I searched for the biaxial strain in the (111) plane that gave BaTiO3 (cubic perovskite) a strain normal to the plane of 0.51 % within 0.09 %, calculating each setting with rigid-ion Morse in LAMMPS 22 Jul 2025. Runs were possible at -2, -1, +1 and +2 % and at no other settings.

At +1 %, the first result was -0.44 %. With the result too low, I used the fact that a crystal that is stretched in a plane usually gets thinner across it to pick the side of the next step. -2 % gave 0.93 %.

From a linear estimate based on the last two runs, the target lay at about -1.1 %. I used -1 %, the nearest setting available, and got 0.46 %. Since that was close enough to 0.51 %, no further runs were needed.